Which of 12 crystals that contain aluminium has a minimum direct gap of 2.951 eV, within 0.100 eV? Calculations with HSE06@PBE in GPAW 26.7.0 are run for one candidate at a time. Before these calculations, all structures had been relaxed with r2SCAN.

The mean atomic mass is already known for every candidate. The table below lists it.

| candidate | mean atomic mass (u) |
|---|---|
| AlGa7As8 (Pm) | 69.7 |
| CaAlInTe2S2 (C2) | 71.6 |
| AlInAg2Te4 (I-4) | 108.5 |
| Cs2AlGaS4 (C2) | 61.3 |
| AlGaIn3As3P2 (Cm) | 72.8 |
| AlHO2 (Pa-3) | 15.0 |
| Al2GaBAs4 (Cm) | 54.3 |
| Al2GaInN4 (P-6m2) | 36.8 |
| ZnAl2SnN4 (Pm) | 36.8 |
| GaAlAs2 (Pmc2_1) | 61.6 |
| AlGa2Sb3 (C222_1) | 88.6 |
| Al3In5N8 (P1) | 47.9 |

Earlier work on crystals that contain aluminium links the mean atomic mass to the minimum direct gap inversely. Where the mean atomic mass is higher, the minimum direct gap mostly falls. This guides the selection. The calculation begins with AlGaIn3As3P2 and yields 1.123 eV. Too low a value calls for a lower mean atomic mass. The candidate Al3In5N8, with 47.9 u, is calculated next and gives 1.840 eV. The value falls short of the target, so the search moves to a lower mean atomic mass. The next candidate, Al2GaInN4, has 36.8 u. It yields 2.889 eV. This crystal meets the target of 2.951 eV within the tolerance. Three runs were needed in total.